Adjusting biaxial strain in the (001) plane to reach a target mean nearest-neighbour distance in SrSe (rock salt)

The question is at which biaxial strain in the (001) plane the mean nearest-neighbour distance of SrSe (rock salt) reaches 3.052 Å, within 0.006 Å. We answer it with optB88-vdW calculations in VASP. For this question, the choice is limited to -3.6, -2.4, -1.2 and 0 %, since those are the only settings at which runs are possible.

We start at 0 %. This gives 3.131 Å.

The current value is too high, and stretching a crystal usually moves its atoms apart. This points to −1.2 % as the next setting. The run gives 3.094 Å.

Fitting a straight line to the last two runs gives about −2.6 %. The nearest available setting, −2.4 %, yields 3.056 Å.

This is acceptably close to the target of 3.052 Å, so the search is complete.